## Screening crystals of space group P-6m2 for a specified density

For 9 crystals of space group P-6m2, the aim was to find one with a density of 6.99 g/cm³, within 0.30 g/cm³. The density was obtained one candidate at a time, with LDA in the unnamed code. The following table lists the mean atomic mass of each candidate, as already known:

| candidate | mean atomic mass (u) |
|---|---|
| Cr3Fe3Ir2 | 88.50 |
| NbWMo2S8 | 60.43 |
| TiReS4 | 60.39 |
| BN | 12.41 |
| TaReW2S8 | 82.61 |
| Pd2Ru2SiGe | 85.95 |
| AlB3P4 | 22.91 |
| AlB3As4 | 44.89 |
| AlB3N4 | 14.43 |

For crystals of space group P-6m2, a higher mean atomic mass has been found in earlier results to go mostly with a higher density. The choice was guided by this. The search was started with AlB3As4, which gave 3.80 g/cm³. Too low a result was obtained, and the next candidate, NbWMo2S8, was picked for its higher mean atomic mass of 60.43 u. Its result is 5.81 g/cm³. To bring the result up, TaReW2S8 was taken next, as its mean atomic mass of 82.61 u is higher. It gave 7.92 g/cm³. No crystal meeting the criteria was identified in three runs. A mean atomic mass in the range 60.43 u to 82.61 u is indicated by the results and by the rule used for the search, but no candidate that has not yet been tried lies in that range. The best result, 7.92 g/cm³, was obtained for TaReW2S8.